Which of 10 crystals that contain silicon has a transverse speed of sound of 4.28 km/s, within 0.10 km/s? We calculate the transverse speed of sound for one candidate at a time with GFN1-xTB in tblite.

From earlier calculations, we have the following values of volume per atom for the candidates.

```
candidate    structure  volume per atom (Å³)
SiSn             P-6m2                27.406
Si5Sn            I-4m2                23.395
GeSiC2            P3m1                11.800
Si2Ge2Sn            Cm                24.638
SiGe                Pm                23.093
Si4PbC5            I-4                12.148
SiSn2             P3m1                29.762
Si5Ge5Sn2         P3m1                24.531
SiSn       zinc blende                27.457
Si4GeSn           Pmma                23.809
```

For crystals that contain silicon, a larger volume per atom has mostly gone along with a lower transverse speed of sound in earlier results. That trend guides which candidate to try.

First up is SiSn2, which gives 1.93 km/s. The last result is too low, which points to a crystal with a smaller volume per atom. For Si4PbC5, with 12.148 Å³, we get 4.78 km/s. The last result is too high, which points to a crystal with a larger volume per atom. For SiGe, with 23.093 Å³, we get 3.25 km/s. The search ended without a match. Going by the results so far and the rule that guided the search, the wanted crystal should have a volume per atom between 12.148 Å³ and 23.093 Å³, but none of the untried candidates falls in that range. The closest result was that of Si4PbC5, at 4.78 km/s.